The target is a shear modulus of 30 GPa, within 3 GPa. The candidates are 11 crystals of four elements. Each run uses MACE-MPA-0+D3(BJ) in MACE on one candidate. The formation energy of each candidate is known from earlier calculations. The table lists these values.

| candidate | structure | formation energy (eV/atom) |
|---|---|---|
| Bi5SbTe2S7 | Cm | −0.4129 |
| ZrHfSeS3 | P3m1 | −1.5971 |
| Cd4TeSe2S | Cm | −0.5284 |
| Ba2ZrSnO6 | P4/mmm | −2.9717 |
| YSc3B4O12 | R32 | −3.2405 |
| MgZnCd2S4 | P3m1 | −0.9135 |
| CaCdSn2O6 | R3 | −2.1116 |
| LaTaSn2O6 | R-3 | −2.5114 |
| Ba3Zr2TiO9 | P-3m1 | −3.4141 |
| HfPtSe2S2 | Pm | −0.8838 |
| LaGaB2O6 | R3 | −2.7585 |

Among crystals of four elements, a higher formation energy mostly goes with a lower shear modulus. The search uses this to pick candidates.

The first run is for LaTaSn2O6. It gives 16 GPa. This result is too low. A crystal with a lower formation energy is therefore next. This is YSc3B4O12, with a formation energy of −3.2405 eV/atom. It gives 40 GPa. The last two results define a straight line. It reaches the target at a formation energy of about −2.9367 eV/atom. Ba2ZrSnO6 is nearest among those left, at −2.9717 eV/atom, and it gives 86 GPa. The value for Ba2ZrSnO6 moved away from the target. This shows that the formation energy is only part of the picture. The search proceeds. Since the value was too high, I went for LaGaB2O6, with a higher formation energy of −2.7585 eV/atom. It came out at 31 GPa. The result matches the target of 30 GPa within the tolerance. The search ends with this crystal.